# Setting the mean nearest-neighbour distance of TiCrSiC (R3m) by variation of strain along [0001] under uniaxial stress

For TiCrSiC (R3m), the strain along [0001] under uniaxial stress is sought at which the mean nearest-neighbour distance equals 2.123 Å to within 0.001 Å. The mean nearest-neighbour distance is calculated with PBEsol using VASP. Only the settings -4.5, -3, -1.5 and 0 % were available for the calculations.

At 0 %, the result was 2.133 Å. Since the value so far is too high and stretching a crystal usually moves its atoms apart, the search continued with -1.5 %. This run gave 2.128 Å. The last two results, joined by a straight line, indicate roughly -3.0 %. At -3 %, the closest setting, the result was 2.125 Å. According to a linear estimate based on the last two runs, the target lies at about -4.0 %. The nearest possible setting is -4.5 %, and it gave 2.122 Å. The target is thus met within the tolerance, and the search concludes.

The following table lists the runs in the order of their execution.

| strain (%) | mean nearest-neighbour distance (Å) |
|---|---|
| 0 | 2.133 |
| -1.5 | 2.128 |
| -3 | 2.125 |
| -4.5 | 2.122 |